# Which pressure gives RuPBr (P-6m2) the wanted volume per atom

I looked for the pressure that gives RuPBr (P-6m2) a volume per atom of 20.726 Å³, allowing 0.080 Å³ either way. The calculations use rVV10 in VASP. The available runs cover 0, 0.5, 1 and 1.5 GPa and nothing in between.

The first run, at 0 GPa, gives 22.061 Å³. At this point the value was too high, and it is known that pressure lowers the volume per atom. Following that, I tried 1 GPa, which gave 20.732 Å³. This result meets the target within the tolerance, and two runs were enough.